**Finding the pressure that gives InTe (rock salt) a chosen maximum zone-centre phonon frequency without LO shift**

Let us ask at what pressure the maximum zone-centre phonon frequency without LO shift of InTe (rock salt) equals 96.52 cm⁻¹, allowing a tolerance of 2.00 cm⁻¹. The answer comes from calculations with PET-OMat-S, made in UPET. Only a discrete set of settings can be examined here, namely 0, 1.5, 3, 4.5 and 6 GPa.

At 0 GPa, the starting point, the result is 67.06 cm⁻¹.
Because the opening run used a setting at the end of the range and fell short, every remaining candidate lies on a single side of it. We take 1.5 GPa next and obtain 77.10 cm⁻¹.
Drawing a straight line through the last two results, we expect the target at about 4.4 GPa. The closest setting we can use is 4.5 GPa. It gives 96.31 cm⁻¹.
That is within the tolerance, and the search stops here.